## Selection by band gap from crystals that contain tellurium

Candidates are taken from 12 crystals that contain tellurium and calculated one by one with VASP at the mBJ level, until one has a band gap within 0.1 eV of 1.9 eV. The calculations use structures previously relaxed with LDA.

Mean atomic mass is already known for each candidate:

```
candidate,structure,mean atomic mass (u)
Li2TeO3,Cc,31.6
CdHg2Te3,C222,149.4
GeSb2Te2Se2,Imm2,104.2
ZnCdTe2,P-4m2,108.2
Cs2Zn3TeN2,P6/mmm,77.2
Zn3Te2Se,P3m1,88.4
SnPbTeS,P4/mmm,121.4
LiAlTe2,R-3m,72.3
GeTe2,P3_221,109.3
In2Te3,Cc,122.5
Mg3Te2Se,P3m1,67.8
Cd3Te2Se,P3m1,111.9
```

Earlier results for crystals that contain tellurium show that those with a higher mean atomic mass mostly have a smaller band gap. This guides the choice of candidates.

The first candidate is CdHg2Te3. Its band gap is 0.6 eV.

Below target. A candidate with a lower mean atomic mass is taken: Cd3Te2Se, mean atomic mass = 111.9 u, giving 1.5 eV.

A straight line through the last two results puts the target at a mean atomic mass of about 95.2 u. Of the candidates left, Zn3Te2Se comes nearest, at 88.4 u, and it gives 2.0 eV.

This crystal fits the search, which ends after three runs.